Screening crystals of space group P-3m1 by density

The task was to find, among 10 crystals of space group P-3m1, one whose density was 1.91 g/cm³ within 0.30 g/cm³. Candidates were calculated one at a time with PBE in VASP.

For guidance, the mean atomic mass was already available for every candidate, as listed.

| candidate | mean atomic mass (u) |
|---|---|
| AlAgTe2 | 98 |
| Sc2GaH9 | 14 |
| PtSb2 | 146 |
| CoNi2Si6 | 38 |
| BaSrCd4As4 | 97 |
| KNaCl2 | 33 |
| Cu3Bi2 | 122 |
| Hf3Mo3Si2C4 | 77 |
| HfTiO4 | 48 |
| NbAl5 | 38 |

For crystals of space group P-3m1, a higher mean atomic mass had mostly come with a higher density in earlier results, so the search followed that trend.

1. First, AlAgTe2 was calculated and gave 6.38 g/cm³.
2. The result was above the target, so CoNi2Si6 came next, at a lower mean atomic mass of 38 u. It gave 4.85 g/cm³.
3. Too high: the next choice was Sc2GaH9, whose mean atomic mass was lower at 14 u. The result was 1.77 g/cm³.

Sc2GaH9 met the target with 1.77 g/cm³, after three runs.